# Selection of a crystal with a given mean nearest-neighbour distance from a set of crystals of space group P4mm

Which of 13 crystals of space group P4mm has a mean nearest-neighbour distance of 2.27 Å, to within 0.02 Å, is determined by calculating one candidate after another with PBE+D3(BJ) in Quantum ESPRESSO 7.5.

The following table gives the known mean atomic mass of each candidate.

<table>
<tr><th>candidate</th><th>mean atomic mass (u)</th></tr>
<tr><td>ZnPb3O4</td><td>93.87</td></tr>
<tr><td>InBiO2</td><td>88.95</td></tr>
<tr><td>AgAsO2</td><td>53.70</td></tr>
<tr><td>AgBiO2</td><td>87.21</td></tr>
<tr><td>AuSbS2</td><td>95.71</td></tr>
<tr><td>Ba2HgSnH8</td><td>50.17</td></tr>
<tr><td>GaHgO2</td><td>75.58</td></tr>
<tr><td>LiAsO2</td><td>28.46</td></tr>
<tr><td>ZnSnO2</td><td>54.02</td></tr>
<tr><td>AgSbO2</td><td>65.41</td></tr>
<tr><td>MgSnO2</td><td>43.75</td></tr>
<tr><td>Ca2H2BrCl</td><td>32.92</td></tr>
<tr><td>AgPO2</td><td>42.71</td></tr>
</table>

The choice of the next candidate was guided by earlier results for crystals of space group P4mm, according to which the mean nearest-neighbour distance mostly rises with the mean atomic mass. The search is started with AgPO2, which gives 1.95 Å. As the value falls short of the target, a candidate with a higher mean atomic mass is chosen, namely AgBiO2 (87.21 u), which yields 2.29 Å. This crystal is thus the one sought, and no further candidates were calculated. In total, two runs were made.